Goal of this workflow: among 9 crystals of space group Pm that contain oxygen, find one whose minimum direct gap is within 0.1 eV of 0.6 eV. The candidates are calculated one at a time in VASP 6.6.1 at the PBEsol level. We started from structures that had been relaxed with PBE.

Each candidate's mean atomic mass is available from the outset and is listed below.

| candidate | mean atomic mass (u) |
|---|---|
| Mg3Cd5O8 | 48 |
| MgZn7O8 | 38 |
| Si2GeSnO8 | 31 |
| Mg3CdGe4O8 | 38 |
| HfWO5 | 63 |
| Zn5Ge3O8 | 42 |
| Mg3Zn5O8 | 33 |
| Y2SiGeO7 | 36 |
| ScAl2InCd2O8 | 40 |

For crystals of space group Pm that contain oxygen, earlier calculations suggest that as mean atomic mass rises, minimum direct gap tends to fall. The choice of the next candidate follows this trend.

First up is Zn5Ge3O8. The calculation gives a minimum direct gap of 1.6 eV. Too high, so we pick a candidate with a higher mean atomic mass. Mg3Cd5O8 has 48 u and gives 0.5 eV. This crystal meets the target within the tolerance. The search took two runs in total.